Exercise: find the strain along [001] under uniaxial stress for which the mean nearest-neighbour distance of SiGe (zinc blende) equals 2.4088 Å to within 0.0007 Å. We use MS2, as implemented in GPAW 26.7.0. The allowed settings are 0, +1.2, +2.4 and +3.6 %, and no others.

A first calculation at +2.4 % yields 2.4135 Å. The value so far is too high. We know that stretching a crystal usually moves its atoms apart. This tells us which side to search. The next setting is +1.2 %, and it gives 2.4086 Å. The result agrees with the target 2.4088 Å within the tolerance. We stop after two runs. The exact target of 2.4088 Å would correspond, by interpolation, to about +1.25 %.